Formation energy across crystals that contain copper: looking for a match to the target

We looked for a crystal among 8 crystals that contain copper whose formation energy is -0.278 eV/atom, within 0.050 eV/atom, calculating one candidate at a time using r2SCAN in the unnamed code. Below, each candidate is listed with its mean nearest-neighbour distance as found in earlier calculations.

```
candidate          mean nearest-neighbour distance (Å)
Ni3Cu3Sb2 (P-4m2)                                 2.66
InCu4Pd (F-43m)                                   2.56
TlCuSe2 (I-42d)                                   2.49
Ni2CuPb (P3m1)                                    2.58
BaSrCuO3 (Pmmn)                                   2.16
TiAlCoCu (P4mm)                                   2.50
Co2NiCuSn4 (C2/m)                                 2.55
InCuO2 (R-3m)                                     1.92
```

Within crystals that contain copper, the mean nearest-neighbour distance and the formation energy have mostly risen together in earlier results: a larger mean nearest-neighbour distance, a higher formation energy. That helps decide where to look.

The first candidate is InCu4Pd, whose formation energy comes out at -0.113 eV/atom.

Too high, so we looked for a smaller mean nearest-neighbour distance. The choice is TiAlCoCu, whose mean nearest-neighbour distance is 2.50 Å, and the result is -0.323 eV/atom.

This crystal is the one we were looking for, so the search stops here.